Which of 8 crystals that contain antimony has a maximum atomic spin moment of 3.90 μB, within 0.05 μB? We calculate the maximum atomic spin moment with WC in SIESTA 5.4.2, one candidate at a time. All structures enter these calculations after a prior relaxation with PBEsol.

For each candidate, the density of states near the Fermi level is already known from previous calculations. The table collects these values.

| candidate | structure | DOS within 0.2 eV of the Fermi level (states/eV per atom) |
|---|---|---|
| MnCu2Sb | Heusler | 0.4 |
| BaCrSb2 | I4/mmm | 0.7 |
| La2CoCuSb4 | P-4m2 | 0.7 |
| BaMnSbF | P4/nmm | 0.6 |
| MnPd2Sb | Heusler | 0.4 |
| VMnSbAs | P3m1 | 0.7 |
| MnPt2Sb | Heusler | 0.5 |
| CrSb | NiAs type | 0.5 |

The choice of the next candidate follows a trend seen in earlier results for crystals that contain antimony: a higher density of states near the Fermi level mostly comes with a smaller maximum atomic spin moment.

A first calculation, for BaCrSb2, returns 3.52 μB. Too low a value calls for a lower density of states near the Fermi level. With 0.6 states/eV per atom, BaMnSbF fits, and its calculation yields 3.82 μB. We are below the target and move to MnPt2Sb, whose density of states near the Fermi level of 0.5 states/eV per atom is lower. This gives 3.92 μB. With this crystal the search reaches its goal. It takes three runs in all.